# Minimum direct gap of Al4Sb2AsP (Cm) as a function of biaxial strain in the (100) plane

For Al4Sb2AsP (Cm), the biaxial strain in the (100) plane is varied until the calculated minimum direct gap equals 0.425 eV within 0.006 eV. All runs use PBEsol in VASP. Calculations are available only at the following settings: -1, 0, +1 and +2 %.

The first run, at 0 %, gives 0.386 eV. With the value too low and only one run available, the correct direction is unknown. A run at +2 % gives 0.297 eV. From a straight line through the previous two points, the target should be reached at roughly -0.9 %. The next run, at -1 %, gives 0.423 eV. The result is close enough to the target, and the search stops after three runs.